Calculations with PBEsol in the unnamed plane-wave code were used to find the pressure that brought the volume per atom of ZrTiSe4 (P-4m2) to 21.713 Å³, within 0.020 Å³. Only the settings 0, 0.5, 1 and 2 GPa were available for runs.

A first calculation at 0 GPa gave 21.949 Å³. Result too high. Because pressure lowers the volume per atom, the search moved to 0.5 GPa, which returned 21.823 Å³. Fitting a straight line to the last two runs gave about 0.94 GPa. The closest setting on hand, 1 GPa, was run next and gave 21.700 Å³. This result was close enough to the target of 21.713 Å³, within the tolerance, and the search was finished.